**Picking a candidate from crystals of space group R3m by minimum direct gap**

Which of these 12 crystals of space group R3m has a minimum direct gap of 3.4 eV, to within 0.1 eV? We find out by calculating candidates one after another with LDA in GPAW. All structures used here come from an earlier relaxation with PBE+D3(BJ).

Here is the known mean atomic mass for every candidate.

```
candidate  mean atomic mass (u)
LiBiNF                     62.2
LiSbNF                     40.4
SiPbAsP                    85.3
GaInSe2                    85.6
In2PBr                     85.1
LiInNCl                    42.8
In2PI                      96.9
In2PCl                     74.0
Ga2TeSe                    86.5
Al2TeSe                    65.1
LiYNCl                     36.3
LuCuH2F2                   46.4
```

Among crystals of space group R3m, those with a higher mean atomic mass mostly have a smaller minimum direct gap, judging by earlier results. That shapes which candidate we try.

The first candidate is In2PI, and its minimum direct gap comes out at 1.1 eV.

Since the value is too low, we try LiInNCl, which has a lower mean atomic mass of 42.8 u. Result: 1.0 eV.

Against the rule of thumb, LiInNCl ends up further from the target. Mean atomic mass is only part of the picture, so the search goes on. Since the value is too low, we try LiYNCl, which has a lower mean atomic mass of 36.3 u. Result: 3.4 eV.

So this is the one, and the search ends here.